At which biaxial strain in the (001) plane does the strain normal to the plane of InAgSe2 (I-42d) reach 2.78 %, within 0.30 %? PET-OMat-S calculations in UPET are used to find out. Runs are available only at -2, -1, +1 and +2 %.

The first run, at -1 %, gives 1.47 %. The result so far is too low. Since a crystal that is stretched in a plane usually gets thinner across it, the next run uses -2 %, which gives 2.94 %. With 2.94 % at -2 %, the target of 2.78 % is reached after two runs.